Search over biaxial strain in the (010) plane for a set mean nearest-neighbour distance in Na2LiNi3O6 (P-1)

Runs with PET-OMat-S in UPET are used to pin down the biaxial strain in the (010) plane at which the mean nearest-neighbour distance of Na2LiNi3O6 (P-1) equals 1.9924 Å, to within 0.0020 Å. The set-up allows -4.5, -3, -1.5 and 0 % only, so any answer has to come from one of these.

At −4.5 % the calculation returns 1.9449 Å. Current result too low. Physically, stretching a crystal usually moves its atoms apart. That points towards −1.5 %, which returns 1.9800 Å. Drawing a straight line through the last two points puts the target near −0.4 %. We run the nearest available setting, 0 %, and get 1.9925 Å. Inside the tolerance, so no further runs are needed. Three runs in all.

The runs above are tabulated here in the sequence they were done.

| strain (%) | mean nearest-neighbour distance (Å) |
|---|---|
| −4.5 | 1.9449 |
| −1.5 | 1.9800 |
| 0 | 1.9925 |